Searching crystals of three elements for one with the wanted maximum zone-centre phonon frequency without LO shift

The question was which of these 12 crystals of three elements reaches a maximum zone-centre phonon frequency without LO shift of 511.9 cm⁻¹, give or take 10.0 cm⁻¹. I worked through them one by one with r2SCAN+D3(BJ) in GPAW. Here is the mean nearest-neighbour distance for each candidate, taken from earlier calculations:

```
candidate	structure	mean nearest-neighbour distance (Å)
Ga2SeS	P-6m2	2.397
NaHgP	P6_3mc	2.631
LiPSe2	C2/m	2.383
GaIn3Te4	P3m1	2.743
In2SeS	R3m	2.580
SiGe2C	P-6m2	2.112
Al2TeSe	P6_3mc	2.546
Al2AsP	R3m	2.386
Li2CuAs	Heusler	2.561
Al2SeS	P-6m2	2.377
In2SeS	P-6m2	2.579
ZrPbBr6	P312	2.685
```

The choice was guided by earlier results on crystals of three elements: those with a larger mean nearest-neighbour distance mostly have a lower maximum zone-centre phonon frequency without LO shift. I began with NaHgP and found a maximum zone-centre phonon frequency without LO shift of 232.8 cm⁻¹. As the last result was too low, the search moved to a smaller mean nearest-neighbour distance and took Al2SeS (2.377 Å), giving 486.9 cm⁻¹. Too low. Next I took SiGe2C, whose mean nearest-neighbour distance is smaller (2.112 Å), and got 506.1 cm⁻¹. That makes this the crystal I was after, matching 511.9 cm⁻¹ closely enough.